## Finding the biaxial strain in the (100) plane that gives AlBN2 (Cm) a set minimum direct gap

Quantum ESPRESSO calculations with r2SCAN guide the search. The target is a minimum direct gap of 4.058 eV for AlBN2 (Cm), within 0.030 eV. We vary the biaxial strain in the (100) plane. PBEsol provides the relaxed structures. The calculations here start from them. Our data set gives results at -1.6, -0.8, 0, +0.8 and +1.6 % only.

We begin with 0 %. This gives 4.126 eV. Too high. To find the direction we need a second point. At +1.6 % the result is 3.879 eV.

We draw a straight line through the last two results. It hits the target near +0.44 %. We run at +0.8 %, the closest setting, and get 3.995 eV. No setting meets the target of 4.058 eV. The settings 0 % and +0.8 % are neighbours, and the target lies between their results. Neither result falls within the tolerance. The closest is +0.8 %, with 3.995 eV. A straight line between the two results reaches 4.058 eV at about +0.42 %.